Finding the biaxial strain in the (001) plane at which MnAl4CoNi4 (P4mm) reaches a target maximum atomic spin moment

This search varies the biaxial strain in the (001) plane for MnAl4CoNi4 (P4mm) until its maximum atomic spin moment comes within 0.005 μB of 3.067 μB. Each run uses LDA in SIESTA. The crystal structures come from an earlier relaxation with PBE. Runs are possible only at 0, +1, +2 and +3 %.

Starting at 0 %, the calculation returns 3.052 μB. The first run uses the setting at one end of the range and gives a value that is too low. Only settings on one side remain, so +2 % comes next. It gives 3.103 μB. A straight line through the last two results puts the target at roughly +0.6 %. At +1 %, the nearest setting available, the value is 3.078 μB. The target, 3.067 μB, falls between two neighbouring settings, 0 % and +1 %. Neither result lies within the tolerance, so no setting fits. +1 % comes nearest with 3.078 μB. By linear interpolation, the target corresponds to about +0.6 %.

All runs described above appear here in the order of their execution.

```
strain (%)  max. spin moment of an atom (μB)
0                                      3.052
2                                      3.103
1                                      3.078
```